I looked for the pressure that brings the lattice parameter c of LiCuPbN2 (P-4m2) to 4.50 Å, within 0.01 Å, using LDA in SIESTA and trying one setting after another. I should add that I can only run the calculations at 0, 4, 8 and 12 GPa and at nothing in between.

My starting point was 8 GPa, and the result there was 4.36 Å. The value so far was too low, and since pressure usually shortens the lattice parameters, the next setting had to lie on the side that corrects this. I chose 4 GPa, which gave 4.42 Å. A linear estimate from the last two runs gives roughly -1.3 GPa, and since 0 GPa is the nearest available setting, I ran that and obtained 4.50 Å. Since this lies within the tolerance, the search was complete after three runs.